At which pressure does the mean nearest-neighbour distance of TaGeSnC (P3m1) come to 2.28 Å, within 0.01 Å? This question is answered here with PBEsol calculations in VASP. Only the settings 0, 3, 6 and 12 GPa were available for the runs.

At 0 GPa, the first calculation gives 2.32 Å. It is known that pressure usually brings the atoms closer together. As the current value was too high, this pointed towards 3 GPa, and that run returned 2.30 Å.

A straight line through the last two runs reaches the target at about 6.0 GPa, so the next run was made at the nearest available setting, 6 GPa, which gives 2.28 Å. This is close enough to the target of 2.28 Å, so the search ended after three runs.